The aim is to find, among 9 films that contain sodium, a crystal whose ionisation energy is 8.246 eV to within 0.200 eV. The ionisation energy was computed with LDA in CP2K, one candidate at a time. The geometries entering these calculations come from a prior relaxation with r2SCAN. Earlier calculations give the band gap of every candidate. These values are collected in the table below.

```
candidate       crystal structure    film  band gap (eV)
NaMgF3(001)                  Pnma   5.4 Å          5.457
Na3SbS4(001)                I-43m   7.1 Å          2.030
Na4ZnCdS4(001)               I222  16.3 Å          1.888
NaSbO3(11-20)                 R-3  10.7 Å          1.967
Na3BrCl2(110)              I4/mmm   8.6 Å          4.516
NaNiO2(100)                  C2/m   5.0 Å          0.210
NaCdSb(010)                  Pnma   4.7 Å          0.629
NaIO4(001)                 I4_1/a   5.7 Å          2.717
KNaTe(001)                   Pnma  13.9 Å          1.729
```

For films that contain sodium, earlier results indicate that the ionisation energy is mostly higher where the band gap is larger. The choice of candidates follows this trend. We started with NaCdSb(010), which gives 4.063 eV. The result falls short of the target, which points to a crystal with a larger band gap. For Na3BrCl2(110), with 4.516 eV, the value is 6.818 eV. Too low a value calls for a larger band gap. The next candidate is NaMgF3(001), at 5.457 eV, and it gives 8.098 eV. This crystal satisfies the target of 8.246 eV, which ends the search.